What we set out to find was the thickness of a film with (11-20) faces that brought the mean nearest-neighbour distance of TaNbC2 (P-6m2) to 2.108 Å within 0.002 Å, using PBE calculations in GPAW 26.7.0. Only the settings 4.6, 6.1, 7.6 and 9.2 Å are admissible for the calculations.

The first run, at 6.1 Å, gave 2.112 Å. That was too high, and from one run we could not tell which way to move, so we ran a second one at 7.6 Å. It gave 2.143 Å.

That was the wrong way. The next run was at 4.6 Å, on the opposite side, and came out at 2.108 Å. This was close enough to 2.108 Å, so no further runs were needed.